Problem: at which biaxial strain in the (001) plane does the minimum direct gap of ZrHf2Si4SnO16 (Immm) reach 2.11 eV, within 0.01 eV? We answer this with calculations using PBEsol in SIESTA. Before these calculations, all structures had been relaxed with PBE. The calculations are limited to the settings -3.6, -2.4, -1.2 and 0 %.

We begin at 0 %. The result is 1.87 eV. A first result below the target at the outermost setting leaves only one direction open. The search therefore turns to −2.4 % and finds 2.02 eV. From the last two points, a straight line predicts the target at roughly −3.8 %. We choose −3.6 %, which is closest. The result is 2.11 eV. This lies within the tolerance, so we are done.